The question is which pressure gives Ni5AuSn6 (R-3) a maximum zone-centre phonon frequency without LO shift of 273.86 cm⁻¹, to within 2.00 cm⁻¹. I answered it with PBEsol calculations in the unnamed plane-wave code. Runs are only available at 0, 4, 8 and 12 GPa.

Starting at 0 GPa: 258.19 cm⁻¹. 8 GPa comes next, because the first run sat at the limit of the settings and fell short, leaving only one side. It gives 288.95 cm⁻¹.

A linear estimate from the last two runs points to about 4.1 GPa, so I ran the nearest setting, 4 GPa: 274.35 cm⁻¹. That meets the target of 273.86 cm⁻¹ within the tolerance, so no further runs are needed.